**Adjusting the biaxial strain in the (001) plane to reach a required in-plane stress of SiGeSn2 (P-4m2)**

For SiGeSn2 (P-4m2), the biaxial strain in the (001) plane is sought at which the in-plane stress comes to -0.9 GPa (within 0.1 GPa). Calculations with PBE+D3(BJ) in CP2K were used for this. Apart from -1, -0.5, +0.5 and +1 %, no settings are accessible to the runs.

The first run, at +0.5 %, gives 0.4 GPa.

The value so far is too high. Since more stretching needs more tensile stress, the next run uses -0.5 %, which gives -0.4 GPa.

From a straight line through the two most recent results, the target should be met near -1.12 %. The run was made at -1 %, the nearest possible setting, giving -0.9 GPa.

The target of -0.9 GPa is thus met within tolerance, and the search stops here.